**Adjusting the strain along [100] under uniaxial stress to reach a target volume per atom in Zr2TiWSi4 (Pm)**

For Zr2TiWSi4 (Pm), the aim was to find the strain along [100] under uniaxial stress at which the volume per atom reaches 15.24 Å³, to within 0.01 Å³. The calculations were made with LDA in GPAW 26.7.0. Runs are possible only at the following settings: -2.4, -1.6, -0.8 and 0 %.

The starting point was 0 %, where the result was 15.35 Å³. With the result too high, I relied on the fact that stretching a crystal usually gives it more volume. That points towards -0.8 %, which gave 15.29 Å³. A linear estimate from the last two runs places the target at about -1.47 %. I ran the nearest available setting, -1.6 %, and obtained 15.24 Å³. As this is within the tolerance, no further runs were needed. The search took three runs in total.

The runs described above are listed below in the order in which they were made.

| strain (%) | volume per atom (Å³) |
|---|---|
| 0 | 15.35 |
| -0.8 | 15.29 |
| -1.6 | 15.24 |